Reaching a set electron affinity in ZnCdO2 (P3m1) by changing the thickness of a film with (11-20) faces

The question is at which thickness of a film with (11-20) faces the electron affinity of ZnCdO2 (P3m1) reaches 5.192 eV, within 0.010 eV. We answer it with PBEsol calculations in the unnamed code. Any run has to use one of 6.7, 10.1, 13.5 and 16.8 Å. Settings in between are not available.

At 16.8 Å the result is 5.236 eV. The first run used an end of the available range and gave a value above the target. Only settings on one side remain, so 10.1 Å is run next. It gives 5.105 eV.

The target lies between the results at 10.1 Å and 16.8 Å, so we try 13.5 Å in between. It gives 5.185 eV. That is inside the tolerance. No further runs are needed.